Screening crystals of three elements by band gap

The task is to find which of 11 crystals of three elements has a band gap of 4.720 eV, within 0.200 eV. The band gap is calculated for one candidate at a time, with WC in ABINIT. Before these calculations, the structures had been relaxed with PBE.

The mean atomic mass needs no calculation here. The known values are listed below.

```
candidate  structure  mean atomic mass (u)
Ta5NbC6        P-3m1                    89
TaNb3P4           P1                    73
HfSiC2           R3m                    58
FeRu2Sn      Heusler                    94
Cd2TeSe       P4/mmm                   108
Si3GeO8           C2                    24
Si3SnO8           C2                    28
AgTe2Se       I4/mmm                   111
LiNbO3          R-3c                    30
ZrHfO4            Pc                    56
NbGaO4          Cmmm                    38
```

Earlier results cover crystals of three elements. In them, a smaller band gap usually accompanies a higher mean atomic mass. That trend guides which candidate comes next.

The opening candidate is AgTe2Se, with a result of 0.000 eV. The value falls short. A lower mean atomic mass should help. Si3SnO8 has 28 u and gives 3.448 eV. The result is too low. Next comes Si3GeO8, with a lower mean atomic mass of 24 u. Its value is 4.688 eV. This is the crystal sought. The search is complete.